Here there are 16 crystals of space group Cc, and the goal is the one whose formation energy comes to −1.8433 eV/atom, within 0.0700 eV/atom. Each candidate is calculated separately with PBEsol, using VASP.

Each candidate's mean atomic mass is already available, as listed here:

```
candidate    mean atomic mass (u)
RbZnH2I3O                   68.70
Al3GaP4                     34.32
ZrSnTe2S2                   88.21
GaAgAsBr                    83.10
Ag2GeS3                     64.09
Si2Ge3Sn                    65.46
Li3TaTe2Se2                 76.86
Sc2Al2GaSb5                 82.24
MgZn2O3                     33.84
Ag2SiTe3                   104.44
SiO2                        20.03
TaNbB2                      73.87
Al3Sb2As                    66.56
AlGa3Sb4                    90.40
SiGeAs2O                    53.31
NaH3SeO5                    18.50
```

So, going by earlier results for crystals of space group Cc, a higher mean atomic mass mostly means a higher formation energy, and that is how the candidate is chosen.

1. The first candidate is AlGa3Sb4, with a formation energy of −0.1152 eV/atom.
2. The result is too high, so a crystal with a lower mean atomic mass comes next: MgZn2O3, with a mean atomic mass of 33.84 u. It gives −1.8899 eV/atom.

So this is the crystal we were looking for.